# Finding the right pressure for a chosen volume per atom in Sr2TaBiO6 (Pmm2)

At which pressure does the volume per atom of Sr2TaBiO6 (Pmm2) reach 16.341 Å³, within 0.060 Å³? Calculations with r2SCAN in VASP can answer this. Runs were possible at a fixed set of settings only. These were 0, 2, 4 and 6 GPa.

We start at 0 GPa. The result is 16.827 Å³. The search tries 2 GPa next and gets 16.342 Å³. The reason for this choice is simple. The value was too high, and pressure lowers the volume per atom. This is close enough to the target of 16.341 Å³. The search stops after two runs.